To find the strain along [0001] under uniaxial stress at which Ru3Mo (P3m1) has a volume per atom of 14.03 Å³, within 0.01 Å³, a series of PET-OMAD-S calculations was run in UPET. Only the settings 0, +1, +2 and +3 % were available for the runs.

The search begins at +1 %, with a result of 13.89 Å³. At this point the result is too low. It is known that stretching a crystal usually gives it more volume. This points the search toward +3 %, where the value is 14.03 Å³. With 14.03 Å³ at +3 %, the target of 14.03 Å³ is met. The search took two runs.